At which biaxial strain in the (010) plane does the density of ZrO2 (P2_1/c) reach 5.98 g/cm³, within 0.01 g/cm³? Calculations with PBEsol in Quantum ESPRESSO answer this. The available settings are -1.6, -0.8, 0, +0.8 and +1.6 %. No others can be used.

First, a run at 0 %. It gives 5.86 g/cm³. The current result is too low. Because stretching a crystal usually lowers its density, the search turned to -0.8 %, which gave 5.92 g/cm³. A straight line through the last two runs reaches the target at about -1.60 %. The nearest available setting is -1.6 %. It gives 5.98 g/cm³. This is within the tolerance, and the search ends.